**A search over biaxial strain in the (001) plane for a chosen strain normal to the plane of CoNi2RuSi8 (P4mm)**

For CoNi2RuSi8 (P4mm), the question was at which biaxial strain in the (001) plane its strain normal to the plane would equal 1.461 %, to within 0.100 %. Runs with PET-OMat-S in UPET 0.3.1 were made to answer it. Runs could be performed only at -1, -0.5, +0.5 and +1 %.

At -0.5 %, the first run gave 0.703 %.

At this stage the result was too low. It is known that a crystal that is stretched in a plane usually gets thinner across it, so the search moved to -1 %. There the value was 1.398 %.

That value was close enough to 1.461 %, and no further runs were made. In total the search took two runs.